This search addresses the pressure at which Ti2AlO4 (spinel) attains a density of 4.600 g/cm³ (tolerance 0.010 g/cm³), using VASP at the PBEsol level. Calculations were restricted to 0, 3, 6, 9 and 12 GPa.

At 0 GPa, a value of 4.386 g/cm³ is obtained. The value obtained so far was too low. Since pressure raises the density, the search was moved to 3 GPa, where 4.444 g/cm³ was obtained. The target is estimated at roughly 11.1 GPa by a straight line through the last two points. The calculation is performed at the nearest available setting, 12 GPa, giving 4.604 g/cm³. The target of 4.600 g/cm³ is thus met within the tolerance, and no further runs were required.